The question for Rb2SeI3Cl3 (R3m) is at which pressure its lattice parameter a reaches 7.73 Å, within 0.03 Å. We answer it with PBEsol calculations in GPAW. The settings available for runs are 0, 2, 4 and 6 GPa, and only those.

At 2 GPa, the first result is 7.42 Å. So far the result is too low. We know that pressure usually shortens the lattice parameters, so that points to 0 GPa as the next setting. It gives 7.73 Å. That is inside the tolerance, so the search stops here after two runs.